The question now is which of 12 point defects in crystals that contain selenium has a change in volume per atom of 6.6 %, to within 0.2 %. I calculate the change in volume per atom with LDA in CP2K, one candidate at a time.

The table below lists the distance to the site's neighbours of every candidate, taken from earlier calculations.

| candidate | crystal structure | defect | mean distance to neighbours (Å) |
|---|---|---|---|
| Bi2Se3 | R-3m | I-doped, cell of 35 atoms | 3.16 |
| MoSeS | P-3m1 | 25% Bi | 3.06 |
| MgSc2Se4 | I4_1/amd | Bi-doped, cell of 28 atoms | 2.74 |
| Mo2TeSeS2 | P3m1 | Cl-doped, cell of 24 atoms | 2.50 |
| HgSe | zinc blende | 12.5% Al | 2.46 |
| GaCdSbSe | R3m | 14.3% Ag | 2.60 |
| GaIn2SeS3 | P3m1 | Sb-doped, cell of 28 atoms | 2.75 |
| Mo2Se3S | P3m1 | N-doped, cell of 24 atoms | 1.99 |
| ZnSe | wurtzite | 8.33% Al, +2% biaxial strain in the (0001) plane | 2.45 |
| CdSnSe2 | P4/mmm | Ga-doped, cell of 32 atoms | 2.93 |
| Sn3Te2Se | P-3m1 | N-doped, cell of 24 atoms | 2.83 |
| ZnCu2GeSe4 | I-4 | B-doped, cell of 32 atoms | 2.11 |

For point defects in crystals that contain selenium, I know from earlier results that the change in volume per atom mostly rises with the distance to the site's neighbours. Where I need a larger change in volume per atom, I pick a candidate whose distance to the site's neighbours is larger.

I start with B-doped ZnCu2GeSe4, whose change in volume per atom comes out at -1.9 %. The result is too low. The next candidate should have a larger distance to the site's neighbours, so I take MoSeS with 25% Bi, with 3.06 Å, and obtain 6.5 %. That is within the tolerance, so this is the crystal I was looking for.